At which thickness of a film with (11-20) faces does the electron affinity of MgZnO2 (R-3m) reach 3.875 eV, within 0.006 eV? Calculations with PBE in VASP answer this. Calculations are available only at 4.6, 6.1, 7.6 and 9.1 Å.

The first run is made at 9.1 Å. The result is 3.794 eV. A result that is too low at an extreme setting leaves settings on one side only. The search therefore continued with 6.1 Å. This run gave 3.892 eV. The runs at 6.1 Å and 9.1 Å enclose the target. The next run, at 7.6 Å, gives 3.876 eV. This is close enough to the target. The search took three runs in all.